# Search for the biaxial strain in the (001) plane that gives Ba2ZnHgO4 (P4/mmm) a target volume per atom

At which biaxial strain in the (001) plane does the volume per atom of Ba2ZnHgO4 (P4/mmm) come to 19.57 Å³, within 0.06 Å³? Calculations with PBE, run in VASP 6.6.1, are used to answer this. Only the settings -2, -1, 0, +1 and +2 % can be used for runs.

The search begins at 0 %, which gives 19.34 Å³. So far the result is too low. It is known that stretching a crystal usually gives it more volume. The next setting was therefore +2 %, which gave 19.87 Å³. A linear estimate from the last two runs puts the target near +0.9 %. The closest setting available is +1 %, which gives 19.60 Å³. This result lies within the tolerance, so no further runs are needed. Total: three runs.

The runs are collected in the following table, in the order in which they were carried out.

| strain (%) | volume per atom (Å³) |
|---|---|
| 0 | 19.34 |
| 2 | 19.87 |
| 1 | 19.60 |